The question is at which biaxial strain in the (001) plane the c-axis Drude plasma energy of CuPd (CsCl type) reaches 5.953 eV, within 0.020 eV. I answer it with PBEsol calculations in the unnamed code. For this check, calculations are possible at -2.4, -1.2, +1.2 and +2.4 % only, and I cannot add intermediate settings.

At -2.4 % the result is 5.697 eV. I began at one end of the available settings. The value was too low, so the only settings left to try were on one side, and I continued with -1.2 %. It gave 5.941 eV. With 5.941 eV at -1.2 %, the target of 5.953 eV is met.